Here the pressure is varied until the Fermi velocity of AlRh (CsCl type) lies within 0.03 ×10⁵ m/s of 5.98 ×10⁵ m/s. Every run uses r2SCAN and the program GPAW. It should be borne in mind that the computations are limited to 0, 5, 10 and 15 GPa.

We begin at 5 GPa and obtain 6.21 ×10⁵ m/s. We are above the target, but with only one point we cannot say which way to move. A run at 10 GPa gives 6.39 ×10⁵ m/s.

Drawing a straight line through the two most recent results, we expect the target near -1.4 GPa. We therefore run at 0 GPa, the closest setting to hand, and obtain 6.00 ×10⁵ m/s. This lies within the tolerance, so we are finished after three runs.